We search for the pressure that brings the phonon-limited resistivity at 300 K of ScAg (CsCl type) to 17.53 μΩ cm ± 0.06 μΩ cm, using r2SCAN in the unnamed code. No settings other than 0, 2.5, 5 and 7.5 GPa can be run.

A first calculation at 0 GPa returns 19.26 μΩ cm. Too high a value from the first run, made at the outermost setting, leaves one side to search. Running 5 GPa next yields 17.70 μΩ cm. The last step helped but fell short. The run at 7.5 GPa, further along, gives 17.40 μΩ cm. Neither 5 GPa nor 7.5 GPa gives a result within the tolerance, although the target of 17.53 μΩ cm lies between them and no setting exists in between. The best is 7.5 GPa, with 17.40 μΩ cm. A straight line through both results meets the target at roughly 6.4 GPa.